Here we have 11 crystals of three elements. We want one whose net spin moment per atom is 1.02 μB, give or take 0.04 μB. The runs use PBE in CP2K, one candidate at a time. We did not relax the structures again. They had been relaxed with PBEsol before. Earlier calculations give the density of states near the Fermi level of each candidate. The table below lists them.

```
candidate  structure  DOS within 0.2 eV of the Fermi level (states/eV per atom)
TaVO4           Cmmm                                                       0.50
Ce2BiO2       I4/mmm                                                       0.21
YScFe4         F-43m                                                       0.86
Fe3PdIr3          R3                                                       1.06
MnNiP          P-62m                                                       0.61
Mn2ZnAl       P4/mmm                                                       0.66
Fe2NiPt         Cmmm                                                       0.60
AlCoRu          I4mm                                                       0.71
NbVO4          I-4m2                                                       0.49
NbVO4           Cmmm                                                       0.51
MnFePd6        Fm-3m                                                       1.66
```

Among crystals of three elements, a higher density of states near the Fermi level mostly goes with a larger net spin moment per atom. Earlier results show this. It guides our choice.

The first candidate is Fe2NiPt. Its net spin moment per atom comes out as 1.63 μB.

The result is too high. A crystal with a lower density of states near the Fermi level should help. We choose NbVO4 (I-4m2), at 0.49 states/eV per atom, and get 0.31 μB.

The straight line through the last two results reaches the target at a density of states near the Fermi level of about 0.55 states/eV per atom, and NbVO4 (Cmmm) (0.51 states/eV per atom) is closest among those left. It gives 0.31 μB.

The search ends here without a match. From the results so far and the rule behind the search, the wanted crystal should have a density of states near the Fermi level between 0.51 states/eV per atom and 0.60 states/eV per atom. No untried candidate falls in that range. The closest result was that of Fe2NiPt, at 1.63 μB.